### Locating a target change in volume per atom within antimony-doped crystals

Among 9 antimony-doped crystals, one with a change in volume per atom of 2.590 %, within 0.100 %, is sought. The change in volume per atom is calculated for one candidate at a time at the PBEsol level with VASP 6.6.1.

For each candidate, the distance to the site's neighbours obtained in earlier calculations is summarised in the table below.

```
candidate,crystal structure,defect,mean distance to neighbours (Å)
ZnCdTe2,P3m1,"Sb-doped, cell of 36 atoms",2.722
SiO2,C2/c,"Sb-doped, cell of 24 atoms",1.983
Si4Ge7Sn,P3m1,"Sb-doped, cell of 36 atoms",2.655
Zn2TeSe,R3m,"Sb-doped, cell of 28 atoms",2.568
Ge3Sn3N8,P-6,"Sb-doped, cell of 28 atoms",2.029
Cd4TeSe3,P3m1,"Sb-doped, cell of 32 atoms",2.925
MgCdTe2,P-4m2,"Sb-doped, cell of 32 atoms",2.758
ZrHfGe2O8,I-4m2,"Sb-doped, cell of 36 atoms",1.942
ZnHgTeSe,P3m1,"Sb-doped, cell of 36 atoms",2.665
```

The choice of candidates is guided by earlier results for antimony-doped crystals, in which those with a larger distance to the site's neighbours mostly show a smaller change in volume per atom.

1. A value of 2.261 % is obtained for Sb-doped Si4Ge7Sn, the first candidate.
2. The result lies below the target, and the next candidate is therefore Sb-doped Zn2TeSe, whose distance to the site's neighbours is smaller at 2.568 Å. A value of 1.242 % is obtained.
3. Contrary to expectation, the result for Sb-doped Zn2TeSe departs further from the target. The distance to the site's neighbours thus provides only a partial guide, and the search goes on. As the result is too low, Sb-doped Ge3Sn3N8 is calculated next, its distance to the site's neighbours of 2.029 Å being smaller. It yields 0.712 %.
4. The result for Sb-doped Ge3Sn3N8 moves away from the target, contrary to the rule of thumb, indicating that distance to the site's neighbours alone does not determine the outcome. The search is continued. A smaller distance to the site's neighbours is sought next because the value is too low, and Sb-doped ZrHfGe2O8, with a distance to the site's neighbours of 1.942 Å, gives 2.608 %.

The target of 2.590 % is thus met by this crystal, and no further candidates were examined.